The aim is to find which of 9 crystals of space group Fd-3m has a maximum zone-centre phonon frequency without LO shift of 384.30 cm⁻¹, within 10.00 cm⁻¹. The maximum zone-centre phonon frequency without LO shift is calculated for one candidate at a time with PBE in SIESTA 5.4.2.

The following table gives the known mean atomic mass of each candidate.

\begin{tabular}{lr}
\hline
candidate & mean atomic mass (u) \\
\hline
CdAg & 110.1 \\
Nb2Hg2O7 & 63.5 \\
ZnCd & 88.9 \\
MgCd & 68.4 \\
TiS2 & 37.3 \\
CdCu & 88.0 \\
LiCd & 59.7 \\
LiAl & 17.0 \\
NaSn2 & 86.8 \\
\hline
\end{tabular}

The choice was guided by earlier results for crystals of space group Fd-3m, among which those with a higher mean atomic mass mostly have a lower maximum zone-centre phonon frequency without LO shift. The first calculation, for LiCd, gives 334.74 cm⁻¹. This is too low, so a crystal with a lower mean atomic mass is next: TiS2, whose mean atomic mass is 37.3 u. It gives 366.12 cm⁻¹. A straight line through the last two results suggests a mean atomic mass near 24.3 u. Of those remaining, LiAl (17.0 u) is closest, and it gives 380.34 cm⁻¹. This crystal is therefore the one the search was looking for.